The ionisation energy of Si (diamond) is to be brought to 5.085 eV, within 0.030 eV, by choosing the thickness of a hydrogen-capped film with (001) faces. PBE calculations in CP2K are used. The crystal structures had been relaxed with PBEsol before these calculations. Calculations are available only at 4.1, 6.8, 9.5 and 12.2 Å.

The first run is made at 4.1 Å. The result is 5.627 eV. A result that is too high at an extreme setting leaves settings on one side only. The search therefore continued with 6.8 Å. This run gave 5.274 eV. The step went in the right direction but fell short. At 9.5 Å, further along, the value is 5.081 eV. The value is within the tolerance of the target, so the search stopped.